For NaSn2As2 (R-3m), the pressure is varied until the density is within 0.020 g/cm³ of 5.496 g/cm³. All runs use PET-OMAD-S in UPET. The data set contains runs at 0, 1, 2 and 3 GPa and at no other settings.

Run 1: 3 GPa, result 5.776 g/cm³. 1 GPa is chosen next. The value so far is too high, and pressure raises the density. The run with 1 GPa gives 5.496 g/cm³. That lies within the tolerance, so no further runs are made.